At which pressure does the Fermi velocity of VNi3 (I4/mmm) reach 2.814 ×10⁵ m/s? We allow a tolerance of 0.009 ×10⁵ m/s and find the answer with PBEsol calculations in GPAW. These calculations did not relax the structures themselves. The structures had already been relaxed with PBE. The settings available to us are limited to 0, 4, 8 and 16 GPa, so the search has to stay within these values.

We begin at 0 GPa. This first run gives 2.637 ×10⁵ m/s.

With 8 GPa, the next run gives 2.729 ×10⁵ m/s. We chose this setting because the first run, made at one end of the range, gave a value that was too low, which leaves only the settings on one side.

A linear estimate from the last two runs puts the target at about 15.4 GPa. The nearest setting we can use is 16 GPa, which gives 2.809 ×10⁵ m/s.

This is within the tolerance, so we stop. In total the search needed three runs.